Using r2SCAN in the unnamed code, we search for the strain along [010] under uniaxial stress at which the transverse strain of AlWO4 (Cmmm) comes to -0.305 %, allowing a deviation of 0.030 %. We can run the calculation only at -1.5, -0.75, +0.75 and +1.5 %.

We begin at -1.5 % and obtain 0.342 %. The value so far is too high. Since a crystal that is stretched in one direction usually shrinks across it, the next run moves to -0.75 %, which gives 0.164 %. A straight line through the last two runs reaches the target at about +1.23 %. The nearest available setting is +1.5 %, and it gives -0.296 %. Here the result reaches the target of -0.305 % within the tolerance, and the search ends.